The aim is to find the strain along [0001] under uniaxial stress at which ScGaBi2O6 (R3) has a volume per atom of 12.675 Å³, within 0.006 Å³. The volume per atom is calculated with PBEsol in VASP. For this search, runs are limited to -1.5, -1, -0.5 and 0 %.

The first run, at -1.5 %, gives 12.635 Å³. -0.5 % is chosen next because the value so far is too low and stretching a crystal usually gives it more volume. It gives 12.719 Å³.

The last two runs define a straight line that meets the target at about -1.02 %. At -1 %, the nearest setting available, the result is 12.677 Å³. This meets the target of 12.675 Å³ within the tolerance, and the search is complete after three runs.